For ZnCd3Se4 (Cm), we need the biaxial strain in the (010) plane at which its mean nearest-neighbour distance comes to 2.611 Å within 0.002 Å. We find it with SevenNet-0 runs in SevenNet 0.13.0. The available settings are -2, -1, 0, +1 and +2 %, and runs are limited to these.

Starting at 0 %, the calculation yields 2.591 Å.

Next comes +1 %, chosen because stretching a crystal usually moves its atoms apart and the value so far is too low. This run gives 2.601 Å.

A straight line through the last two runs reaches the target at about +2.0 %. The nearest available setting is +2 %, which gives 2.611 Å.

That is close enough to the target of 2.611 Å, and the search stops here.